In this section, the biaxial strain in the (0001) plane was sought at which the volume per atom of LaLuAl2O6 (R32) reached 10.89 Å³ to within 0.04 Å³. The runs were made with PBE in VASP. Only the settings -2.4, -1.2, 0, +1.2 and +2.4 % were open to calculation.

A first run was made at 0 %. It gave 10.72 Å³. The value obtained so far was too low. Since stretching a crystal usually gives it more volume, the next run used +1.2 %, which gave 10.92 Å³. This lay within the tolerance of the target, and the search ended there after two runs. Interpolating between the runs, exactly 10.89 Å³ would have been reached at about +1.02 %.